# Searching indium vacancies for a target defect formation energy

Calculations with PBE in VASP 6.6.1, made for one candidate at a time, are to find which of 13 indium vacancies has a defect formation energy of 5.9 eV, within 0.3 eV.

Previous calculations provide the outward shift of the neighbours for all candidates.

```
candidate  crystal structure                                      defect  mean outward shift of neighbours (Å)
ScZnInO4                Imma                In vacancy, cell of 27 atoms                                 0.180
In6P5N                  C222  In vacancy (next to 1 N), cell of 23 atoms                                 0.485
GaInN2                 P-4m2                In vacancy, cell of 31 atoms                                 0.137
AlIn2N3                 P3m1  In vacancy (site 2 of 4), cell of 35 atoms                                 0.154
In2AsP                 P-4m2                In vacancy, cell of 31 atoms                                -0.190
AlInO3                   R32                In vacancy, cell of 39 atoms                                 0.141
In4Sb3As               P-43m                In vacancy, cell of 31 atoms                                -0.400
GaIn3O6                   R3  In vacancy (site 3 of 3), cell of 39 atoms                                 0.181
In2Ni3S2                R-3m  In vacancy (8-fold site), cell of 27 atoms                                 0.047
MgIn2O4               spinel                In vacancy, cell of 27 atoms                                 0.218
In2SbAs                 R-3m                In vacancy, cell of 27 atoms                                -0.255
AlGaIn3N5                R3m  In vacancy (site 2 of 3), cell of 29 atoms                                 0.114
ZnIn2O4               spinel                In vacancy, cell of 27 atoms                                 0.190
```

Earlier results for indium vacancies show that those with a larger outward shift of the neighbours mostly have a higher defect formation energy. This relation guides the choice among the candidates.

1. For the In vacancy in GaIn3O6, the first candidate, the calculated defect formation energy is 8.1 eV.
2. Too high a result calls for a smaller outward shift of the neighbours. The choice falls on the In vacancy in In2Ni3S2, whose outward shift of the neighbours is 0.047 Å, and it gives 1.2 eV.
3. A straight line through the last two results puts the target at an outward shift of the neighbours of about 0.138 Å. Among the crystals left, the In vacancy in GaInN2 comes nearest, with 0.137 Å, and it gives 5.4 eV.
4. A straight line through the last two results suggests an outward shift of the neighbours near 0.148 Å. The In vacancy in AlIn2N3, at 0.154 Å, is the nearest remaining candidate and yields 6.1 eV.

This crystal meets the target, and the search ends after four runs.